The aim is to establish, by PBE+D3(BJ) calculations in VASP 6.6.1, the share of Cl replaced by Br at which the density of HfTiCl8 (P2) equals 3.34 g/cm³ to within 0.04 g/cm³. Calculations can only be run at the following settings: 0, 12.5, 62.5, 75 and 100 %.

We began at 12.5 %, which gives 3.45 g/cm³.

Too high, and the direction is not yet known, so a second point was taken at 0 %, giving 3.25 g/cm³.

The search ends without a match. Settings 0 % and 12.5 % are adjacent and bracket the target of 3.34 g/cm³, yet both fall outside tolerance. 0 % comes closest with 3.25 g/cm³, and linear interpolation places the target at roughly 6 %.